### Screening crystals of three elements by their effective hole mass

Suppose we want a crystal with an effective hole mass of 0.8 mₑ, give or take 0.1 mₑ, among 12 crystals of three elements. We calculate the effective hole mass of the candidates one by one with LDA, using SIESTA. The table below lists the band gap for each candidate, taken from earlier calculations.

| candidate | band gap (eV) |
|---|---|
| YAlO3 (R-3) | 4.714 |
| Zn6Te5Se (P31m) | 1.165 |
| CdSiAs2 (I-42d) | 0.690 |
| ScNbO4 (Cmmm) | 2.012 |
| VCoSi (half-Heusler) | 0.506 |
| AlInS3 (R32) | 1.448 |
| SrZn2P2 (P-3m1) | 0.738 |
| Ga3In2N5 (R3m) | 0.513 |
| Li7TaS6 (R3) | 1.122 |
| ZrIN (Pmmn) | 1.041 |
| Al3BN4 (Cm) | 4.184 |
| Sr3PbO4 (I4mm) | 2.044 |

A useful guide here comes from earlier results for crystals of three elements. In these, a larger band gap is mostly found together with a larger effective hole mass, and we chose candidates accordingly. Our first choice is Li7TaS6, with a calculated effective hole mass of 0.4 mₑ. That is too low. The next candidate should have a larger band gap, so we choose Sr3PbO4, with 2.044 eV, and obtain 0.4 mₑ. That lies below the target, so we move to Al3BN4, which has a larger band gap of 4.184 eV. The calculation gives 0.8 mₑ. With this result the crystal meets the requirement, and the search stops.